At what share of Ni replaced by Pd does the volume per atom of In2Ni4CuAg (Pm) reach 15.89 Å³, within 0.06 Å³? We answer this with SevenNet-0 calculations in SevenNet. Runs are limited to 0, 37.5, 62.5, 75 and 100 %, and no intermediate settings are available.

Starting at 75 %, we obtain 16.02 Å³. This is too high, and a single run does not show which way to go, so a second run is made at 100 %. It gives 16.55 Å³. Reversing direction after a step that went the wrong way, we run at 37.5 % and find 15.15 Å³. The runs at 37.5 % and 75 % fall on either side of the target, so we continue at 62.5 %, between them, and find 15.73 Å³. The target of 15.89 Å³ falls between the results obtained for 62.5 % and 75 %, two adjacent settings, and both miss it by more than the tolerance. The search therefore ends with 75 % as the closest setting, at 16.02 Å³. A straight line through the two results reaches the target near 69 %.